## Finding a crystal with a given density of states near the Fermi level among films that contain titanium

Which of 14 films that contain titanium has a density of states near the Fermi level of 0.67 states/eV per atom, within 0.02 states/eV per atom? We calculate the density of states near the Fermi level one candidate at a time with PBEsol in Quantum ESPRESSO.

Known values of the mean nearest-neighbour distance, taken from earlier calculations, are given for all candidates in the table.

```
candidate           crystal structure                    film  mean nearest-neighbour distance (Å)
TiAlRu2(110)                  Heusler                   8.5 Å                               2.5323
TiAlN2(11-20)                    R-3m                   5.8 Å                               1.9612
ZrTiN2(11-20)                   P-6m2                   6.1 Å                               2.0340
TiNiSi4(11-20)                   R-3m                   5.5 Å                               2.3239
TiSi2(001)                       Cmcm                   7.1 Å                               2.4524
TiTaAl3Co(010)                   Amm2                   7.3 Å                               2.5328
Ti3Si2C(100)                        –  10 Å, C at the surface                               2.2281
HfTi4N5(001)                     Immm                   7.6 Å                               2.0163
Ti2Si3Ge(100)                      C2                   6.3 Å                               2.5368
TiAu4(001)                       I4/m                   5.9 Å                               2.7798
Ti2Co2NiSi4(11-20)               P3m1                   7.5 Å                               2.2994
Ti4CN(100)                      I-4m2                   8.3 Å                               2.0339
TiW2(001)                        Fmmm                   6.7 Å                               2.6780
TiRu(110)                           –  9 Å, Ti at the surface                               2.5728
```

Earlier results for films that contain titanium show that those with a larger mean nearest-neighbour distance mostly have a higher density of states near the Fermi level. This guides the choice of candidates.

We start with TiW2(001), which gives 1.01 states/eV per atom. With the result too high, we turn to Ti3Si2C(100), which has a smaller mean nearest-neighbour distance (2.2281 Å). Result: 0.51 states/eV per atom. A linear estimate based on the last two results gives a mean nearest-neighbour distance of about 2.3721 Å. Of the remaining crystals, TiNiSi4(11-20) is closest at 2.3239 Å, and its result is 0.59 states/eV per atom. The linear estimate from the last two results is a mean nearest-neighbour distance of about 2.4197 Å. TiSi2(001), with 2.4524 Å, is nearest among those left and gives 0.45 states/eV per atom. With TiSi2(001), the value moved away from the target despite the rule of thumb. Since mean nearest-neighbour distance does not settle it alone, the search continues. With the result too low, we turn to TiRu(110), which has a larger mean nearest-neighbour distance (2.5728 Å). Result: 0.70 states/eV per atom. A straight line through the last two results puts the target at a mean nearest-neighbour distance of about 2.5584 Å. Of the candidates left, Ti2Si3Ge(100) comes nearest with 2.5368 Å, and it gives 0.66 states/eV per atom. That matches the target of 0.67 states/eV per atom, and the search among crystals stops here.